Crystals of space group P4/mmm with a given formation energy

The search seeks, among 13 crystals of space group P4/mmm, one with a formation energy of -3.48 eV/atom to within 0.10 eV/atom, calculating each candidate in turn with r2SCAN in the unnamed plane-wave code.

The table lists the volume per atom of each candidate as obtained in earlier calculations.

| candidate | volume per atom (Å³) |
|---|---|
| La2YTi3O9 | 11.9 |
| HfMoN2 | 10.9 |
| HfNbGe2 | 18.9 |
| SrTi2SnO6 | 12.0 |
| NaLaSn2O6 | 13.2 |
| Ta3Al5 | 16.1 |
| Hf3TiO8 | 10.4 |
| InPd2Sn | 18.6 |
| La2YAlO6 | 13.4 |
| TiAl2W | 15.6 |
| Al8NiCuW2 | 17.4 |
| V3W | 13.9 |
| AlGaIr2 | 13.6 |

Among crystals of space group P4/mmm, a larger volume per atom has mostly gone with a higher formation energy in earlier results. The choice of candidates follows this rule.

For TiAl2W, the first candidate, the formation energy comes out as -0.17 eV/atom.

The value is too high. Hf3TiO8 is calculated next, because its volume per atom of 10.4 Å³ is smaller. The result is -3.53 eV/atom.

This crystal is therefore the one sought, and the search ends.